Adjusting the strain along [0001] under uniaxial stress to obtain a target uniaxial stress for GaInN2 (P3m1)

We searched for the strain along [0001] under uniaxial stress that brought the uniaxial stress of GaInN2 (P3m1) to 2.6 GPa, within 0.3 GPa, using PBEsol calculations performed with Quantum ESPRESSO 7.5. The grid of settings comprised -1, -0.5, +0.5 and +1 % only.

The search began at -0.5 %, where the value was -1.3 GPa.

The result was too low. It is known that more stretching needs more tensile stress. The search therefore moved to +0.5 %, and this run gave 1.3 GPa.

The straight line through the previous two runs crossed the target at about +1.00 %. At +1 %, the setting nearest to this, the value was 2.7 GPa.

The value was within the tolerance, and the search was complete after three runs.